Goal: find, among 12 crystals of space group Fm-3m, a crystal whose band gap is 2.3 eV within 0.2 eV. Calculations use WC in FLEUR MaX-R8.1, one candidate at a time. For the structures, a prior r2SCAN relaxation was used. Below, each candidate with its mean atomic mass, which is known beforehand.

| candidate | mean atomic mass (u) |
|---|---|
| HfTiGe2O6 | 47 |
| Sr2ZrSnO6 | 48 |
| Ba2ZrPbO6 | 67 |
| Sr2TiSnO6 | 44 |
| BaBiO3 | 79 |
| Au3Sn | 177 |
| Ag3Sn | 111 |
| Sr2HfSnO6 | 57 |
| Rb2SnCl6 | 56 |
| AlCu3 | 54 |
| Au3W | 194 |
| Ca2ZrHfO6 | 45 |

Guiding the choice: in earlier results for crystals of space group Fm-3m, those with a higher mean atomic mass mostly had a smaller band gap.

1. For Ca2ZrHfO6, the first candidate, the calculated band gap is 3.5 eV.
2. The result lies above the target, so the search moves to a higher mean atomic mass. BaBiO3, at 79 u, gives 0.0 eV.
3. The two most recent results, joined by a straight line, point to a mean atomic mass of roughly 57 u. Sr2HfSnO6, with 57 u, is the nearest remaining candidate, and its calculation gave 4.0 eV.
4. A linear estimate from the last two results places the target near a mean atomic mass of 66 u. The closest remaining candidate is Ba2ZrPbO6 (67 u), which gives 2.3 eV.

Found it. This crystal meets the tolerance after four runs.